Here I try to find, out of 11 crystals that contain niobium, one whose volume per atom is 10.816 Å³ within 0.300 Å³. Each candidate is calculated separately with PET-OMAD-S in UPET.

The mean atomic mass of each candidate is already known and is listed below.

| candidate | structure | mean atomic mass (u) |
|---|---|---|
| Nb3Sn | Cu3Au type | 99 |
| Ti2Nb5 | C2/m | 80 |
| Ba2ScNbO6 | P4/mmm | 51 |
| Ba2NbAlO6 | Fm-3m | 49 |
| NbWC | Pmn2_1 | 96 |
| NbW2Mo | Pm | 139 |
| TaNb2MoAs4 | Pmm2 | 95 |
| TaNbW2C2N2 | Pmm2 | 87 |
| NbRhGe | half-Heusler | 89 |
| TiNbO4 | Cmmm | 34 |
| ScNbO4 | P-4m2 | 34 |

My choice was guided by earlier results for crystals that contain niobium. In these, a higher mean atomic mass mostly comes with a larger volume per atom.

The first candidate is NbRhGe, with a volume per atom of 17.161 Å³. Too high, so next comes TiNbO4 with a lower mean atomic mass of 34 u, giving 10.995 Å³. So this crystal is the one I was looking for, found after two runs.